Calculations with VASP at the PBE+D3(BJ) level are used to find the biaxial strain in the (001) plane at which Ga4TeSe3 (P2/m) has a density of 5.044 g/cm³ ± 0.010 g/cm³. Calculations are available only at 0, +1.5, +3 and +4.5 %.

The first run, at 0 %, gives 5.152 g/cm³. The current value is too high. Since stretching a crystal usually lowers its density, the next setting is +1.5 %, which gives 5.043 g/cm³. This value meets the target within the tolerance, and the search is finished after two runs.